## Finding a crystal with a target change in volume per atom among tantalum-doped crystals

Using VASP 6.6.1 with PBEsol, we calculate the change in volume per atom of 13 tantalum-doped crystals one by one until one comes to -1.46 %, within 0.20 %.

Earlier calculations already provide the distance to the site's neighbours for every candidate, listed here.

| candidate | crystal structure | defect | mean distance to neighbours (Å) |
|---|---|---|---|
| ZrTi2N3 | P-3m1 | Ta-doped, cell of 24 atoms | 2.19 |
| Nb3Al | Pm-3n | Ta-doped, cell of 32 atoms | 2.98 |
| WMoO6 | P4/n | Ta-doped, cell of 32 atoms | 1.93 |
| ZrC | rock salt | Ta-doped, cell of 32 atoms | 2.27 |
| HfO2 | P4_2/nmc | Ta-doped, cell of 24 atoms | 2.01 |
| SnSiO4 | C222_1 | Ta-doped, cell of 24 atoms | 1.85 |
| TiSiC2 | P3m1 | Ta-doped, cell of 48 atoms | 2.03 |
| Re3MoO12 | Pmmm | Ta-doped, cell of 32 atoms | 1.95 |
| Nb4Al2CN | P-3m1 | Ta-doped, cell of 32 atoms | 2.15 |
| SrTiO3 | I4/mcm | Ta-doped, cell of 40 atoms | 1.97 |
| NbSiC2 | P6_3mc | Ta-doped, cell of 32 atoms | 2.07 |
| ZrV2 | cubic Laves | Ta-doped, cell of 24 atoms | 2.99 |
| SrPt2 | cubic Laves | Ta-doped, cell of 24 atoms | 3.20 |

Earlier results for tantalum-doped crystals show that those with a larger distance to the site's neighbours mostly have a smaller change in volume per atom. This guides the choice of candidates. We begin with Ta-doped HfO2, which gives -0.45 %. This is too high, so the next candidate has a larger distance to the site's neighbours: Ta-doped ZrTi2N3, with 2.19 Å. It gives -1.07 %. Linear estimate from the last two results: a distance to the site's neighbours of about 2.30 Å. The nearest remaining candidate, Ta-doped ZrC at 2.27 Å, gives -1.06 %. With Ta-doped ZrC, the result moved away from the target despite its distance to the site's neighbours. The distance to the site's neighbours is therefore not all that counts, and we continue. Since the value is above the target, we turn to Ta-doped Nb3Al, with a larger distance to the site's neighbours of 2.98 Å. It returns 0.05 %. Against the rule of thumb, Ta-doped Nb3Al took the value further from the target. The distance to the site's neighbours alone does not decide the outcome, and we go on. Since the value is above the target, we turn to Ta-doped SrPt2, with a larger distance to the site's neighbours of 3.20 Å. It returns -1.52 %. This is within the tolerance, so this crystal is the one sought.